Finding the biaxial strain in the (0001) plane at which Ta4WC5 (R-3m) reaches a target volume per atom

We sought the biaxial strain in the (0001) plane at which the volume per atom of Ta4WC5 (R-3m) reaches 10.788 Å³, within 0.020 Å³, using r2SCAN calculations in VASP. Only the settings -1.5, -0.75, 0, +0.75 and +1.5 % are accessible in the present set of runs.

At 0 %, the initial calculation yields 10.983 Å³. At this stage the result was too high. It is known that stretching a crystal usually gives it more volume, so -0.75 % was chosen next, giving 10.885 Å³. At -1.5 %, the setting closest to the linear estimate of -1.49 %, the result is 10.789 Å³. This meets the target: at -1.5 %, the value is 10.789 Å³, after three runs in total.